We want to find the biaxial strain in the (001) plane at which Li4Nb4SO7 (Cm) has a density of 5.12 g/cm³, give or take 0.01 g/cm³. The runs use CHGNet 0.3.0 in the chgnet package. You can choose from 0, +0.75, +1.5 and +2.25 %. Other settings cannot be run.

At 0 %, the first calculation comes out at 5.17 g/cm³.
The result so far is too high. Since stretching a crystal usually lowers its density, the next run moves to +0.75 %, which gives 5.12 g/cm³.
This is within the tolerance of the target, so the search stops here.